On the choice of pressure for a given volume per atom of In7Cu2Ag2Au (P2)

Calculations with PBEsol, performed in VASP, are used to determine the pressure at which the volume per atom of In7Cu2Ag2Au (P2) equals 19.069 Å³ to within 0.060 Å³. Calculations are available only at the following settings: 0, 2, 4 and 6 GPa.

A first calculation is made at 0 GPa and returns 19.975 Å³. The result up to this point is too high. Given that pressure lowers the volume per atom, the setting 4 GPa is examined next. It gives 19.068 Å³. With this result inside the tolerance, the search is complete after two runs.